Calculations in UPET 0.3.1 with PET-MAD-S 1.6 are used here. They should find the share of Cs replaced by K at which Cs2Se3 (Cmc2_1) reaches a mean nearest-neighbour distance of 2.788 Å, within 0.005 Å. The choice of settings is fixed. Calculations can be done at 0, 25, 50, 75 and 100 %, and at no other values.

Run one is at 0 %. It yields 2.872 Å.

The first run used the setting at one end of the range. Its result was too high. Only settings on one side remain, so 50 % comes next. It gives 2.817 Å.

Draw a straight line through the last two results. It hits the target at about 76 %. We run the nearest setting, 75 %, and get 2.789 Å.

Close enough. The target of 2.788 Å is reached, and the search ends after three runs.

The next table collects the runs described above. Their order is the order in which they were made.

```
share replaced (%),mean nearest-neighbour distance (Å)
0,2.872
50,2.817
75,2.789
```